The aim was to find, among 10 crystals that contain aluminium, one whose formation energy is -0.5222 eV/atom to within 0.0800 eV/atom, calculating candidates one after another with PBEsol+D3 in SIESTA. From earlier calculations, the candidates have the following values of mean nearest-neighbour distance.

```
candidate	structure	mean nearest-neighbour distance (Å)
Rb2KAlF6	Fm-3m	2.1402
Al2BiAs	P3m1	2.5402
AlInAsP	R3m	2.4274
AlGaAg2O4	P-3m1	1.9893
AlAgO2	I-42d	1.9182
AlIn4SbAs3P	P1	2.5288
Al2In4SbAs3P2	P1	2.4868
AlGaIn2O6	P-6m2	1.9663
Al6SbAs2P3	Cm	2.4055
Al2CS	P3m1	2.0379
```

Among crystals that contain aluminium, a larger mean nearest-neighbour distance has mostly gone with a higher formation energy in earlier results, and this guides which candidate to try. We started with Al2BiAs, which gives -0.0914 eV/atom. The result exceeds the target, so the next choice was AlInAsP, with its smaller mean nearest-neighbour distance of 2.4274 Å. It gives -0.3384 eV/atom. A straight line through the last two results puts the target at a mean nearest-neighbour distance of about 2.3435 Å. Of the remaining candidates, Al6SbAs2P3 (2.4055 Å) comes nearest, and it gives -0.4270 eV/atom. The value is above the target, and the next candidate therefore has a smaller mean nearest-neighbour distance. For Al2CS, with 2.0379 Å, the result is -0.5384 eV/atom. The target, -0.5222 eV/atom, is thus matched within the tolerance, and the search ends with this crystal after four runs.